Using SevenNet-0 in SevenNet, candidates from 9 crystals of space group P-31m that contain oxygen are calculated one after another until one has a shear modulus of 58.69 GPa, within 3.00 GPa.

The table lists the formation energy of every candidate, taken from earlier calculations.

| candidate | formation energy (eV/atom) |
|---|---|
| Sn6O | -0.2014 |
| ZrGe2O6 | -2.2292 |
| ThHf2O6 | -3.6296 |
| PbSb2O6 | -1.4665 |
| Li6TaNb2O6 | -1.7659 |
| ThZr2O6 | -3.4684 |
| PbAs2O6 | -1.3136 |
| Cu5Pb2O6 | -0.6312 |
| ThSn2O6 | -2.3791 |

The choice is guided by earlier results for crystals of space group P-31m that contain oxygen: where the formation energy is higher, the shear modulus is mostly lower.

1. First: ThHf2O6, with a shear modulus of 63.23 GPa.
2. Too high, so next is ThZr2O6, with its higher formation energy (-3.4684 eV/atom). It comes out at 57.85 GPa.

That matches the target of 58.69 GPa, so this is the crystal sought. The search ends after two runs.